Calculations with HSE06 in VASP 6.6.1 serve to establish the pressure at which PbO (Pbcm) attains a band gap of 2.813 eV, within 0.010 eV. Geometries were taken from a prior relaxation with r2SCAN+rVV10. The available runs are restricted to the settings 0, 1, 2, 3 and 4 GPa.

The first run, at 0 GPa, gives 2.951 eV. Because the initial run was made at the extreme setting and its value was too high, the search could continue in one direction only. At 1 GPa the value is 2.906 eV. From the last two runs, a linear estimate puts the target at approximately 3.1 GPa. The next run is therefore at 3 GPa, the nearest setting available, and gives 2.806 eV. This lies within the tolerance, and the search is complete after three runs.